We looked for a crystal with a density of 6.85 g/cm³, give or take 0.06 g/cm³, among 9 crystals that contain lanthanum. Candidates were calculated one by one with MACE-MPA-0+D3(BJ) in MACE. The table below gives the known mean atomic mass of each candidate.

| candidate | structure | mean atomic mass (u) |
|---|---|---|
| LaScAl2O6 | P4/mmm | 33.4 |
| LaTaSn2O6 | C2/m | 65.3 |
| LaScO3 | cubic perovskite | 46.4 |
| LaScO3 | P3m1 | 46.4 |
| La2MnCdO6 | R-3 | 54.1 |
| LaScO3 | I4/mcm | 46.4 |
| LaNbO4 | P-4m2 | 49.3 |
| LaSc2GaO6 | R3 | 39.5 |
| Ba2LaTaO6 | R-3 | 69.1 |

Among crystals that contain lanthanum, a higher mean atomic mass has mostly gone with a higher density in earlier results, and the search uses that as a guide.

The first candidate is LaSc2GaO6, with a density of 5.43 g/cm³. The result is below the target, so the next candidate should have a higher mean atomic mass. Ba2LaTaO6, with 69.1 u, comes out at 7.03 g/cm³. A linear estimate from the last two results points to a mean atomic mass of about 65.8 u. The closest remaining candidate is LaTaSn2O6, at 65.3 u, and it gives 7.02 g/cm³. Too high. We move to a lower mean atomic mass and try La2MnCdO6 (54.1 u), which gives 6.88 g/cm³. This crystal is the one we were after, and the search ends.